Which biaxial strain in the (001) plane gives AlCuAgPt (Pmmm) a density of 11.219 g/cm³, to within 0.010 g/cm³? Calculations with PET-MAD-S 1.6 in UPET are used to find out. Consider only -1, 0, +1 and +2 %, since runs at any other setting are not possible here.

The first run, at 0 %, gives 11.318 g/cm³.

The value so far is too high. Since stretching a crystal usually lowers its density, the next setting is +1 %. It gives 11.219 g/cm³. This meets the target of 11.219 g/cm³ within the tolerance. The search ends after two runs.